## HfN (rock salt): finding the share of N replaced by C that gives the wanted Poisson's ratio

We calculate the Poisson's ratio of HfN (rock salt) with SevenNet-0 in SevenNet at several values of the share of N replaced by C, and stop when it reaches 0.28 within 0.01. At present the workflow accepts just the settings 0, 25, 50, 75 and 100 %.

We begin with a run at 75 %, which gives 0.26. Since the value is too low and one point gives no direction, we make a second run at 100 %. It yields 0.25.

By a linear estimate, the target lies at about 25 %. The run at 25 %, the nearest available setting, gives 0.31. Since the target falls between the values at 25 % and 75 %, the next run is at 50 %. It yields 0.28. The result matches 0.28 within the tolerance, and the search stops after four runs.